The question considered here is which biaxial strain in the (0001) plane gives SiC (wurtzite) a minimum direct gap of 4.08 eV, to within 0.02 eV. It is answered with LDA calculations carried out in SIESTA. The set of settings at which calculations were possible is limited to -1.5, -0.75, 0, +0.75 and +1.5 %.

A first run is made at +1.5 %, giving 3.69 eV. A value that is too low at an extreme setting leaves only one direction open. Accordingly, +0.75 % was examined next, and it gave 3.79 eV. A linear estimate from the last two runs places the target near -1.42 %. The closest setting that can be used is -1.5 %, and there the value is 4.09 eV. This value meets the target of 4.08 eV within the tolerance, so no further runs are required.

All of the calculations mentioned in the preceding paragraphs are summarised below in chronological order.

```
strain (%)  minimum direct gap (eV)
1.5                            3.69
0.75                           3.79
-1.5                           4.09
```